Finding the pressure at which Cs2NaAuCl6 (I4/mmm) reached a chosen volume per atom

This search looked for the pressure that gave Cs2NaAuCl6 (I4/mmm) a volume per atom of 25.5 Å³, within 0.4 Å³. The volume per atom was calculated with PBE, using VASP 6.6.1. The only settings at which runs could be carried out were 0, 1.5, 3 and 6 GPa.

The first setting tried was 1.5 GPa, and the result was 29.6 Å³. At this point the value was too high. From physics, pressure lowers the volume per atom. Following this, 6 GPa was run next and gave 25.5 Å³. Since this lay within the tolerance, no further runs were needed, and two runs had been made in total.